A band gap of 7.7 eV, within 0.1 eV, is sought among 12 crystals that contain antimony. For this purpose, the candidates are calculated individually with GPAW at the HSE06@PBE level. The structures used here were obtained from a previous relaxation with LDA. For all candidates, the mean atomic mass is available beforehand. The values are listed below.

```
candidate      structure  mean atomic mass (u)
InBSbP              P3m1                  69.6
KMgSb             P4/nmm                  61.7
CsSbF6               R-3                  46.1
B3SbAs2             Imm2                  50.7
B4Sb3P             P-43m                  54.9
Al2In2SbAs3           Pm                  78.8
Al6SbAs5            P3m1                  54.9
Li3Hg2SbO6          C2/m                  53.3
AlInSbP               Pm                  73.6
TaSbO5                Pm                  54.7
InAlSb2              R3m                  96.3
Cs2Cd2Sb2SeS5         Cm                  81.1
```

In earlier results for crystals that contain antimony, the mean atomic mass and the band gap mostly change in opposite directions. This relation, limited to crystals that contain antimony, served as a guide in the search.

The search is started with KMgSb, which gives 2.0 eV. With the result below the target, CsSbF6 is selected next for its lower mean atomic mass of 46.1 u. This yields 7.7 eV. This is within the tolerance of the target, 7.7 eV, and this crystal is therefore identified as the one sought. The search ended after two runs.